**Screening crystals that contain tellurium by Young's modulus**

We searched 14 crystals that contain tellurium for a Young's modulus of 115.68 GPa within 3.00 GPa, running MACE-MPA-0 in MACE on one candidate at a time.

Values of volume per atom for all candidates were already available from earlier calculations:

```
candidate,volume per atom (Å³)
Pb5Te4Se (R-3m),34.332
Mg2Hg2TeSe3 (Pm),30.599
Sc3ZrHf2FeTe2 (Amm2),21.431
Mg3Cd2Hg5TeSeS8 (Pm),27.161
MnCdTe2 (P-3m1),27.122
MnCdTe2 (R-3m),26.750
SrMgTe2 (P4/mmm),33.051
Cs2TeI6 (Fm-3m),49.576
TiCdTeO2 (P4/mmm),18.040
IrMoTe2Se2 (P2/m),22.140
GaAuGeTe2Se2 (C2),28.927
AlAuTeSe (P4/nmm),23.661
ScTlTeSe (R3m),29.352
MgNi2Te3 (P6_322),21.247
```

We relied on a trend seen earlier for crystals that contain tellurium, where those with a larger volume per atom mostly had a lower Young's modulus. The search began with GaAuGeTe2Se2, at 35.88 GPa. Since the result was too low, we chose TiCdTeO2, with a smaller volume per atom of 18.040 Å³. It gave 115.01 GPa. It met the target of 115.68 GPa, so no further crystals were examined.